At which biaxial strain in the (110) plane does CdSe (zinc blende) reach a volume per atom of 28.245 Å³, within 0.030 Å³? We determine this by PBEsol calculations with VASP 6.6.1. The runs can only be carried out at the following settings: 0, +0.8, +1.6 and +2.4 %.

The starting point is +1.6 %, with a result of 28.685 Å³. Known from physics: stretching a crystal usually gives it more volume. With the current value too high, the search moves to 0 % and obtains 28.236 Å³. With this, the target of 28.245 Å³ is met within the tolerance, and the search stops. By interpolation between the runs, the setting for exactly 28.245 Å³ is about +0.032 %.